At which strain along [001] under uniaxial stress does the minimum optical phonon frequency of TiSiN2O (Cc) reach 137.6 cm⁻¹, within 0.6 cm⁻¹? This is answered by calculations with SevenNet-0 in SevenNet 0.13.0. The setting can take only the values -1, -0.5, 0, +0.5 and +1 %, and each run uses one of these.

At +0.5 %, the starting point, the result is 126.1 cm⁻¹. This is too low. One run does not show which direction to take, so a second run is made at +1 %, giving 124.8 cm⁻¹. The result moved in the wrong direction. A run at 0 %, on the other side, gives 130.8 cm⁻¹. A straight line through the last two points puts the target near -1.13 %. We run at -1 %, the nearest available setting, and obtain 137.2 cm⁻¹. This is within the tolerance, so the search ends.